## Searching crystals that contain silicon for a target volume per atom

Among 15 crystals that contain silicon, one with a volume per atom of 8.9 Å³, within 0.4 Å³, is sought. Candidates are calculated one at a time with PBEsol in VASP. Each candidate comes with a known mean atomic mass:

\begin{tabular}{lrr}
\hline
candidate & structure & mean atomic mass (u) \\
\hline
CoNi2Ir3Si3 & P3m1 & 93.03 \\
Co2Ni2PdSi10 & Imm2 & 41.50 \\
TiCoSi4 & Amm2 & 36.52 \\
LaRuSi & P6\_3/mmc & 89.36 \\
Co3IrSi4 & Pm & 60.17 \\
HfNiPd2Si4 & Pm & 70.30 \\
Mg2SiGeO6 & C2/m & 24.53 \\
Cd2Si & antifluorite & 84.30 \\
Li2ZnSiS4 & I-4 & 29.45 \\
Ru3SiO8 & Immm & 38.27 \\
NiCuSi2 & Pmn2\_1 & 44.60 \\
TaWSi3Ge & Amm2 & 86.95 \\
Si3GeC2 & Cmc2\_1 & 30.15 \\
MgZnSi2N4 & P3m1 & 25.24 \\
SrHfRu6Si4 & P6/mmm & 82.07 \\
\hline
\end{tabular}

Earlier results for crystals that contain silicon show that those with a higher mean atomic mass mostly have a larger volume per atom, and this guides the choice.

1. Calculated first, SrHfRu6Si4 gives a volume per atom of 15.7 Å³.
2. Too high, so the search moves to a lower mean atomic mass. TiCoSi4, at 36.52 u, gives 12.7 Å³.
3. That lies above the target. Choosing a lower mean atomic mass leads to MgZnSi2N4, at 25.24 u, which gives 10.7 Å³.
4. The result is too high. Next is Mg2SiGeO6, whose mean atomic mass is lower at 24.53 u, and it gives 8.7 Å³.

This crystal meets the target within the tolerance, which ends the search.